**On the dependence of the mean nearest-neighbour distance of Hf3NbO8 (Pm-3m) on pressure**

Calculations with PBEsol, run in VASP, are used to locate the pressure at which the mean nearest-neighbour distance of Hf3NbO8 (Pm-3m) comes to 2.151 Å, with a tolerance of 0.001 Å. Calculations are available at 0, 1.5, 3 and 4.5 GPa and at no other settings.

We begin at 0 GPa, where the calculation yields 2.163 Å. It is known that pressure usually brings the atoms closer together. Given a value that is too high, the search turns to 3 GPa, where the result is 2.155 Å. Drawing a straight line through the two latest points, one expects the target at roughly 4.5 GPa. At 4.5 GPa, the nearest setting available, the calculation gives 2.151 Å. With this result inside the tolerance, the search stops here, having taken three runs.